### Selecting among crystals that contain calcium by maximum zone-centre phonon frequency without LO shift

Among 10 crystals that contain calcium, the task is to find one with a maximum zone-centre phonon frequency without LO shift of 215.70 cm⁻¹, within 20.00 cm⁻¹. The maximum zone-centre phonon frequency without LO shift is calculated with PBEsol in VASP, one candidate at a time.

For each candidate, the volume per atom has been calculated before. These values are collected in the table below.

| candidate | structure | volume per atom (Å³) |
|---|---|---|
| CaAlCuSb2 | P3m1 | 25.4 |
| CaBr2 | Pnnm | 31.9 |
| Ca2PH3O6 | P-62m | 10.2 |
| NaCaSb | P4/nmm | 33.9 |
| BaCaHf2O6 | P4/mmm | 13.9 |
| CaSi2 | P4_332 | 21.0 |
| CaTiO3 | P4mm | 11.6 |
| CaZrN2 | R-3m | 13.0 |
| CaMg2N2 | P-3m1 | 13.0 |
| Ca2ScTaO6 | P4/mmm | 12.8 |

In earlier results for crystals that contain calcium, the volume per atom and the maximum zone-centre phonon frequency without LO shift mostly move in opposite directions, so that a larger volume per atom tends to mean a lower maximum zone-centre phonon frequency without LO shift. The candidates are picked with this in mind.

The search begins with CaZrN2. Its maximum zone-centre phonon frequency without LO shift is 602.83 cm⁻¹. That is too high. A candidate with a larger volume per atom is needed, so BaCaHf2O6 (13.9 Å³) comes next and gives 830.38 cm⁻¹. Against expectation, BaCaHf2O6 lies further from the target. The volume per atom alone does not decide the outcome, so the search goes on. Since the value is too high, the next choice is CaSi2, with a larger volume per atom of 21.0 Å³. The result is 459.09 cm⁻¹. A linear estimate from the last two results places the target near a volume per atom of 25.7 Å³. The closest remaining candidate is CaAlCuSb2 (25.4 Å³), which gives 313.55 cm⁻¹. This is too high, so the next candidate has a larger volume per atom: CaBr2, whose volume per atom is 31.9 Å³. It gives 211.81 cm⁻¹. That value is close enough to 215.70 cm⁻¹, so this crystal is the one sought, found after five runs.